Goal: find the strain along [0001] under uniaxial stress that brings the mean nearest-neighbour distance of Ti4GaBiC2 (P-6m2) to 2.3507 Å within 0.0006 Å, using PBE calculations in VASP. Only the following settings can be run: -0.75, 0, +0.75 and +1.5 %.

At 0 % the result is 2.3428 Å.

The value so far is too low. Since stretching a crystal usually moves its atoms apart, I moved to +1.5 %, which gave 2.3508 Å.

This value is acceptable, and I stopped the search.